This search varies the strain along [100] under uniaxial stress for SnSiO4 (Cmmm). The target transverse strain is -0.105 %, within 0.020 %. Each run is a calculation with PBE+D3 in SIESTA. The available settings are -1, -0.5, +0.5 and +1 %. No other setting can be run.

First run at -1 %. Result: 0.221 %. Result so far: too high. From physics, a crystal that is stretched in one direction usually shrinks across it. The search therefore continues with -0.5 %, which gives 0.108 %.

A linear estimate from the last two runs gives about +0.44 %. The run is made at +0.5 %, the nearest setting. Result: -0.102 %. This matches -0.105 % within the tolerance. The search stops after three runs.